Screening of crystals that contain phosphorus for a given bulk modulus

Calculations with PET-OMAD-S in UPET are made for one candidate at a time to find which of 11 crystals that contain phosphorus has a bulk modulus of 176 GPa to within 5 GPa.

Starting point: formation energy per candidate, from earlier calculations.

```json
[
  {"candidate": "Al2Ga2Sb3P (Amm2)", "formation energy (eV/atom)": -0.158},
  {"candidate": "Zr4P3N (Pm-3m)", "formation energy (eV/atom)": -1.345},
  {"candidate": "Al6As5P (P3m1)", "formation energy (eV/atom)": -0.449},
  {"candidate": "Cu3PS4 (P2_1)", "formation energy (eV/atom)": -0.222},
  {"candidate": "Sr6BiPN2 (Fm-3m)", "formation energy (eV/atom)": -0.903},
  {"candidate": "NbP (I4_1md)", "formation energy (eV/atom)": -1.100},
  {"candidate": "TaNb2P3 (I4/mmm)", "formation energy (eV/atom)": -0.649},
  {"candidate": "Ga3SbP2 (I-4m2)", "formation energy (eV/atom)": -0.261},
  {"candidate": "Al2Ga3InP6 (P3m1)", "formation energy (eV/atom)": -0.403},
  {"candidate": "GaIn3Sb2AsP (Pmm2)", "formation energy (eV/atom)": -0.122},
  {"candidate": "Al3In2P5 (R3m)", "formation energy (eV/atom)": -0.398}
]
```

Earlier results for crystals that contain phosphorus show that those with a higher formation energy mostly have a lower bulk modulus. This guides the choice of candidates.

1. The search begins with Ga3SbP2, for which the result is 66 GPa.
2. Too low. Moving to a lower formation energy, NbP (-1.100 eV/atom) is calculated and yields 177 GPa.

The search ends here with this crystal. Total: two runs.